### Which of the crystals that contain germanium has the wanted maximum zone-centre phonon frequency without LO shift

The task was to find a crystal with a maximum zone-centre phonon frequency without LO shift of 318.3 cm⁻¹, within 30.0 cm⁻¹, among 14 crystals that contain germanium. Calculations used PET-OMat-S in UPET 0.3.1, one crystal after another.

The mean atomic mass did not need calculating. It was known for all candidates, as follows.

| candidate | structure | mean atomic mass (u) |
|---|---|---|
| Co3PdSi3Ge | R3 | 55 |
| ZrTiSiGe | Pmmm | 60 |
| TlGeI3 | R3m | 132 |
| Mo3Si4Ge2 | C2/m | 61 |
| InGe | zinc blende | 94 |
| Hf4Ti2SiGeO16 | P-4m2 | 49 |
| Pd4Pt2SiGe2 | Pm | 110 |
| GePbC2 | P3m1 | 76 |
| SiGe2Pb | R3m | 95 |
| TaGeC2 | R3m | 69 |
| Ti3Co3SiGe2 | P-62m | 55 |
| Ge3C | P-6m2 | 57 |
| CoGe | P2_13 | 66 |
| Ag4SiGeS6 | P1 | 60 |

The choice followed earlier results for crystals that contain germanium. In these, the maximum zone-centre phonon frequency without LO shift was mostly lower where the mean atomic mass was higher.

Co3PdSi3Ge was calculated first. The maximum zone-centre phonon frequency without LO shift was 381.6 cm⁻¹.

This was too high. We picked Mo3Si4Ge2, with a higher mean atomic mass of 61 u. The result was 396.4 cm⁻¹.

Against the rule of thumb, Mo3Si4Ge2 took us further from the target. Clearly mean atomic mass was not the only factor. The search continued. Since the result is too high, the next candidate should have a higher mean atomic mass. We choose TaGeC2, with 69 u, and obtain 655.4 cm⁻¹.

The value for TaGeC2 went the wrong way. Mean atomic mass did not explain everything. We kept searching. We need to bring the value down, so the next crystal should have a higher mean atomic mass. We pick SiGe2Pb (95 u) and get 347.4 cm⁻¹.

The crystal matched the target. We stopped here.